I tried to determine the pressure at which CaCdCo4O8 (F-43m) reaches a volume per atom of 10.32 Å³, allowing a deviation of 0.05 Å³. All runs were done with PBE in VASP. My calculations are limited to the settings 0, 5, 10 and 20 GPa.

For a starting point I chose 0 GPa. This gave 10.87 Å³. The value so far was too high. Since pressure lowers the volume per atom, I moved to 10 GPa, which gave 10.33 Å³. Because this result is within the tolerance of the target, I did not need any further runs.